Which of 10 crystals of three elements has a band gap of 5.486 eV, within 0.100 eV? The band gap is calculated with SCAN0 in VASP, one candidate at a time. The structures used here had earlier been relaxed with r2SCAN.

Each candidate comes with a known mean atomic mass:

| candidate | structure | mean atomic mass (u) |
|---|---|---|
| Al2GaAs3 | P3m1 | 58.1 |
| Al3GaSb4 | R3m | 79.7 |
| Ba3In2O6 | I4/mmm | 67.1 |
| Zn2CdTe3 | P3m1 | 104.3 |
| ScSbO3 | R3m | 42.9 |
| MgHgS2 | I-42d | 72.3 |
| AlSbO3 | R3m | 39.3 |
| MgHgSe2 | I-42d | 95.7 |
| CdTiO3 | R3c | 41.7 |
| ZrTiO4 | Pmc2_1 | 33.8 |

Earlier results for crystals of three elements show that those with a higher mean atomic mass mostly have a smaller band gap, and this guides the choice.

AlSbO3 comes first. Its band gap is 5.249 eV. That lies below the target. Choosing a lower mean atomic mass leads to ZrTiO4, at 33.8 u, which gives 5.452 eV. It is therefore the crystal that was sought, and no further candidates need checking.